The aim is a crystal with a density of 5.59 g/cm³, within 0.09 g/cm³, chosen from 16 crystals of space group P3m1 that contain phosphorus. Candidates are calculated one by one with PET-MAD-S 1.6+D3(BJ) in UPET 0.3.1. The following table gives the mean atomic mass of the candidates, which is known beforehand.

```
candidate,mean atomic mass (u)
GaBPN,31.38
Mg3SbP,45.13
In4SbAs2P,95.23
In6As5P,91.21
Al2GaAsP2,43.43
Ga7InP8,53.17
Al2BP2N,23.45
AlGa2SbP2,58.36
Ga3InP4,55.99
Ga5InAsP5,57.77
Al3As2P,43.63
Ga2PN,46.11
Ga3SbAsP,72.80
AlTlAsP,84.31
In2PN,68.66
GaAlP2,39.66
```

Among crystals of space group P3m1 that contain phosphorus, a higher mean atomic mass has mostly gone with a higher density in earlier results, so I let that steer the search.

Starting with Ga7InP8, I get 4.29 g/cm³.

Since the value lies below the target, I choose a crystal with a higher mean atomic mass. This is AlTlAsP (84.31 u), which gives 5.64 g/cm³.

The result lies within the tolerance of the target, which makes this the crystal I wanted.